Calculations with PBEsol (VASP) are used to find the pressure that brings the density of BaZrAl2O6 (P4/mmm) to 6.154 g/cm³, within 0.010 g/cm³. Calculations are available only at the following settings: 0, 2.5, 5 and 10 GPa.

At 10 GPa, the initial calculation yields 6.286 g/cm³. It is known that pressure raises the density. As the value so far is too high, the search moves to 2.5 GPa, which gives 6.083 g/cm³. From a straight line through the last two runs, the target lies at about 5.1 GPa. The run at 5 GPa, the closest available setting, gives 6.153 g/cm³. This agrees with the target within the tolerance. The search ends after three runs.